## Finding the strain along [0001] under uniaxial stress that gives SiSn2Pb (R3m) a wanted uniaxial stress

The question here concerns SiSn2Pb (R3m): what strain along [0001] under uniaxial stress brings its uniaxial stress to −0.691 GPa, give or take 0.100 GPa? Calculations with PBEsol, carried out in VASP 6.6.1, provide the answer. For this question we are restricted to runs at -2, -1, +1 and +2 %.

Starting at +2 %, we obtain 1.415 GPa. The result up to this point is too high. It is known that more stretching needs more tensile stress, so the setting has to be shifted accordingly, and with +1 % the calculation gives 0.717 GPa. A linear estimate from the last two runs places the target at roughly −1.0 %, so the next run is at the nearest available setting, −1 %. It gives −0.716 GPa. This lies within the tolerance of the target, so the search ends here.